### Which biaxial strain in the (0001) plane gives Ti2Ga (P6_3/mmc) the wanted density

I looked for the biaxial strain in the (0001) plane that gives Ti2Ga (P6_3/mmc) a density of 5.69 g/cm³, allowing 0.02 g/cm³ either way. The calculations use MACE-MPA-0 in MACE 0.3.16. The available runs cover -4.5, -3, -1.5 and 0 % and nothing in between.

The run at −1.5 % comes out at 5.76 g/cm³. With the value too high, I used what is known from physics: stretching a crystal usually lowers its density. That pointed me to 0 %, and the run gave 5.64 g/cm³. I found no setting that works. −1.5 % and 0 % are neighbouring settings, and the target of 5.69 g/cm³ lies between their results, but neither result is within the tolerance. The closer one is 0 %, at 5.64 g/cm³. A straight line between the two results reaches the target at about −0.6 %.